The task is to find, among 13 crystals that contain indium, a crystal whose band gap is 0.948 eV to within 0.100 eV. Each candidate is calculated separately using VASP 6.6.1 with r2SCAN+rVV10. The crystal structures used here had already been relaxed with PBEsol before I ran these calculations. The mean atomic mass of each candidate is already known and is listed below.

| candidate | mean atomic mass (u) |
|---|---|
| Sr2TaInO6 (I4/m) | 56.70 |
| AlIn3N4 (P3m1) | 53.43 |
| GaIn3SbAs3 (Pm) | 95.09 |
| In2Au3 (C2/m) | 164.11 |
| Cs2InAgF6 (Fm-3m) | 60.25 |
| GaIn5P6 (P-4m2) | 69.14 |
| AlGaIn2O6 (P-6m2) | 42.23 |
| GaInSbN (P3m1) | 80.08 |
| In2AgAu (P3m1) | 133.62 |
| Sc4AlGaIn2N8 (Cm) | 38.64 |
| AlIn3SbP3 (Pmm2) | 73.27 |
| InBN2 (Pmn2_1) | 38.41 |
| Y2Sc2InN5 (R3m) | 45.26 |

To choose the next candidate, I relied on earlier results for crystals that contain indium: in these, a higher mean atomic mass mostly comes with a smaller band gap.

I started with In2Au3. Its band gap comes out as 0.000 eV. Since the result is too low, I moved to In2AgAu, whose mean atomic mass is lower at 133.62 u. The result is 0.000 eV. The value is below the target. I therefore chose GaIn3SbAs3, with its lower mean atomic mass of 95.09 u, and got 0.000 eV. The value is too low. So the next pick is GaIn5P6, whose mean atomic mass is lower, at 69.14 u. It gives 1.168 eV. Drawing a straight line through the two latest results suggests a mean atomic mass of roughly 74.03 u. The closest remaining crystal is AlIn3SbP3, at 73.27 u, which yields 0.902 eV. This is the crystal I was looking for, so the search ends after five runs.